# Searching films with (100) faces for a specified electron affinity

Among 10 films with (100) faces, one with an electron affinity of 4.13 eV to within 0.03 eV is sought. Candidates are calculated one after another, using optB88-vdW in CP2K 2026.2. Geometries were taken from a prior relaxation with PBEsol. The candidates and their band gap, known from earlier calculations, are as follows.

| candidate | crystal structure | film | band gap (eV) |
|---|---|---|---|
| ZrTiO4(100) | Pmn2_1 | 5.8 Å | 4.132 |
| Si2Ge(100) | C2/m | 5.8 Å, H-capped | 1.647 |
| Zn5TeSe2S2(100) | Imm2 | 4.0 Å | 1.774 |
| Ga3SbAs2(100) | Imm2 | 4.1 Å | 1.265 |
| CsScF4(100) | I-4m2 | 12.2 Å | 5.377 |
| Li2SnO3(100) | Cmc2_1 | 15.1 Å | 2.482 |
| In5SbP4(100) | I-4m2 | 8.5 Å | 0.686 |
| ZnCd4Se3S2(100) | Imm2 | 4.2 Å | 2.163 |
| HfO2(100) | – | 8 Å, O at the surface | 4.131 |
| Hf3Se2O4(100) | – | 8 Å, Se at the surface | 0.865 |

Among films with (100) faces, a larger band gap has in earlier results mostly gone with a smaller electron affinity, and the choice is made accordingly. The search begins with CsScF4(100), which gives 2.63 eV. As the result lies below the target, Si2Ge(100) is chosen next for its smaller band gap of 1.647 eV. It yields 3.45 eV. This is below the target, so a crystal with a smaller band gap is taken next: In5SbP4(100), with a band gap of 0.686 eV. It gives 4.14 eV. This meets the target within the tolerance, and the crystal sought is thus identified.